Problem: for GeO2 (rutile), which share of Ge replaced by Sn brings the lattice parameter c to 3.067 Å within 0.020 Å? Each trial is an optB88-vdW calculation in VASP. The available settings are limited to 0, 25, 50, 75 and 100 %.

We begin at 100 % and obtain 3.244 Å. Result of the first run: too high, at the end of the range. Hence the search continues on the one remaining side, with 75 %, which gives 3.163 Å. Drawing a straight line through the last two points puts the target near 45 %. We run the nearest setting, 50 %, and get 3.079 Å. This lies within the tolerance, so the search ends after three runs.

For reference, all runs of this exercise are tabulated below in the order performed.

| share replaced (%) | c (Å) |
|---|---|
| 100 | 3.244 |
| 75 | 3.163 |
| 50 | 3.079 |